For RhRu (C2), the biaxial strain in the (010) plane is varied until the strain normal to the plane reaches 0.50 % within 0.07 %, with each run calculated by PBEsol in GPAW. At settings other than -1, -0.5, +0.5 and +1 %, no runs could be done.

A first run at +0.5 % results in -0.33 %.

Up to this point the value was too low. It is known that a crystal that is stretched in a plane usually gets thinner across it, so the search moved to -0.5 % and obtained 0.34 %.

The last step went the right way but not far enough, so the next run is at -1 %, further on. It gives 0.70 %.

The target of 0.50 % lies between the results for -1 % and -0.5 %, which are neighbours among the available settings. Neither result is within the tolerance, so the search found no matching setting. The nearest is -0.5 % at 0.34 %, and linear interpolation puts the target at about -0.72 %.